**Search over biaxial strain in the (110) plane for a chosen maximum zone-centre phonon frequency without LO shift in Ba2YNbO6 (Fm-3m)**

For Ba2YNbO6 (Fm-3m), the biaxial strain in the (110) plane giving a maximum zone-centre phonon frequency without LO shift of 757 cm⁻¹ within 2 cm⁻¹ is sought by calculation (PBE, the unnamed code). Settings that can be run are limited to -1.5, -0.75, 0, +0.75 and +1.5 %.

At 0 % the first run gives 775 cm⁻¹. With the value too high and only one run so far, the next run is at -1.5 %. It gives 797 cm⁻¹.

A linear estimate gives about +1.23 %. Run at +1.5 %, nearest possible: 756 cm⁻¹. The target was 757 cm⁻¹, and this result is within tolerance. Done.